Calculations with PBEsol in VASP were run to find the pressure that brought the density of Ba2TiTaO6 (Fm-3m) to 7.74 g/cm³ within 0.01 g/cm³. Runs were possible only at 0, 1.5, 3 and 4.5 GPa.

The search started at 0 GPa, which gave 7.62 g/cm³.

Because pressure raises the density, and because the value so far was too low, the search continued with 3 GPa. This run gave 7.74 g/cm³. That value lay within the tolerance, and the search was closed.